The task is to find, among 11 crystals with the fluorite structure, the one with a lattice parameter a of 5.470 Å within 0.080 Å. Calculations with r2SCAN in VASP treat the candidates one by one.

For every candidate, the mean atomic mass is already known and appears in the table.

| candidate | mean atomic mass (u) |
|---|---|
| ZnS2 | 43.17 |
| EuO2 | 61.32 |
| AuSb2 | 146.83 |
| TiO2 | 26.62 |
| HfO2 | 70.16 |
| CuO2 | 31.85 |
| NiSi2 | 38.29 |
| SnSe2 | 92.22 |
| ZrO2 | 41.07 |
| TeS2 | 63.91 |
| GaCd2 | 98.18 |

In earlier results for crystals with the fluorite structure, the lattice parameter a is mostly larger when the mean atomic mass is higher. The candidates are chosen with this in mind. The first result, for ZrO2, is 5.090 Å. Too low. A candidate with a higher mean atomic mass follows, namely EuO2 at 61.32 u, and yields 5.431 Å. This matches the target of 5.470 Å, and the search ends after two runs.